This memo tracks a search over 12 crystals of space group Pnnm. Target volume per atom: 8.07 Å³, within 0.50 Å³. Runs use MACE-MPA-0 in MACE, one crystal at a time.

The search starts from the known mean atomic mass of each crystal, listed here.

```
candidate  mean atomic mass (u)
RuP2                         54
Pd2B                         75
PtSi2                        84
RuB4                         29
RuSe2                        86
CoTe2                       105
Ta2C                        125
Mo2C                         68
IrS2                         85
CuAuSn2                     124
Mg3B2O6                      17
MgBe2B2O6                    15
```

The choice follows a trend seen in earlier results. For crystals of space group Pnnm, those with a higher mean atomic mass mostly have a larger volume per atom.

Start: IrS2, with a volume per atom of 16.65 Å³. The result is above target. We move to a lower mean atomic mass and pick MgBe2B2O6 (15 u). Result: 7.90 Å³. The target was 8.07 Å³. This crystal meets it, so the search stops.